For Ge (P4_32_12), I want the biaxial strain in the (100) plane that puts the volume per atom at 22.204 Å³, within 0.080 Å³. The runs use PET-OMat-S in UPET. I could only run the calculations at -1.5, 0, +1.5 and +3 %.

My first run is at 0 % and yields 21.641 Å³. The last result was too low. Since stretching a crystal usually gives it more volume, the target lies toward +1.5 %, and that run gave 22.212 Å³. This falls within the tolerance, so I ended the search. Exactly 22.204 Å³ would correspond to about +1.48 %, interpolated between the runs.